We want the share of Ga replaced by In at which GaSb (zinc blende) has an entropy at 298 K of 40.11 J/(K·mol of atoms), to within 0.30 J/(K·mol of atoms). The runs use PBEsol in VASP. The available settings are 0, 25, 50, 75 and 100 %. There are no runs at any other setting.

First run, at 50 %: 41.71 J/(K·mol of atoms).

That is too high, and one run does not tell us which way to go. So a second run at 25 %: it gives 40.25 J/(K·mol of atoms).

That is within the tolerance, so the search stops here.